The goal here is to find, among 11 crystals of space group I-42d, a crystal with an electronic permittivity of 6.78, within 0.20. Each candidate is calculated separately with PBEsol in VASP 6.6.1.

From earlier calculations, the candidates have the following values of band gap.

| candidate | band gap (eV) |
|---|---|
| NaBO2 | 6.122 |
| Be2SeS | 2.607 |
| SnS2 | 1.753 |
| TiCdN2 | 1.774 |
| Al2AsP | 1.361 |
| SiSe2 | 2.251 |
| SiO2 | 5.779 |
| MgCdTe2 | 1.503 |
| SiS2 | 2.908 |
| AlAgS2 | 1.832 |
| MgCN2 | 4.083 |

The choice of candidate is guided by earlier results for crystals of space group I-42d, in which a larger band gap mostly came with a lower electronic permittivity.

We begin with MgCN2. Its electronic permittivity comes out as 2.86. That is too low. Moving to a smaller band gap, we take Al2AsP, whose band gap is 1.361 eV. Its result is 8.93. The linear estimate from the last two results is a band gap of about 2.325 eV. The closest remaining candidate is SiSe2, with 2.251 eV, and it yields 6.84. Since this is close enough to 6.78, we have found the crystal and stop here after three runs.